Search over 10 films with (010) faces. Target ionisation energy: 6.2 eV within 0.1 eV. Each candidate is a separate PBEsol calculation in Quantum ESPRESSO.

Table of band gaps, one per candidate, from earlier calculations:

```
candidate         crystal structure                   film  band gap (eV)
MgZn2O3(010)                   Imm2                  9.7 Å            1.8
Ga2In2SbAs3(010)                 Cm                  6.3 Å            0.2
AlAuS3(010)                      Cc                  5.6 Å            1.1
SiGeO4(010)                      Pc                 21.2 Å            2.9
AlGa2In2P5(010)                  Cm                  5.9 Å            0.5
Al2GaInN4(010)                   Cm                  6.5 Å            1.6
In2SbAs(010)                     Cm                  6.7 Å            0.2
ScAl5N6(010)                   C2/m                  8.8 Å            0.7
YScIn2N4(010)                     –  9 Å, Y at the surface            1.4
Ga3SbAs2(010)                    Cc                  7.1 Å            0.8
```

Known trend for films with (010) faces: band gap and ionisation energy mostly rise together. The choice of candidates follows this. The search starts with SiGeO4(010), which gives 8.0 eV. Too high. So the next pick has a smaller band gap. Al2GaInN4(010), with 1.6 eV, gives 5.6 eV. By a straight line through the last two points, the target lies at a band gap of about 1.9 eV. The next pick is MgZn2O3(010) (1.8 eV), which gives 6.2 eV. This crystal fits. The search is complete after three runs.